## Searching over the share of Si replaced by C for a wanted Young's modulus in Si (P6_3/mmc)

The aim is to find the share of Si replaced by C at which Si (P6_3/mmc) has a Young's modulus of 443.99 GPa, to within 30.00 GPa. The runs use PET-OMat-S in UPET 0.3.1. Only a fixed set of settings can be run here: 0, 25, 50, 75 and 100 %.

A first run at 100 % comes out at 1107.03 GPa.

We started at the end of the range, and the result came out too high. That leaves settings on one side only. Next is 50 %, which gives 431.49 GPa.

Good enough. The search is finished.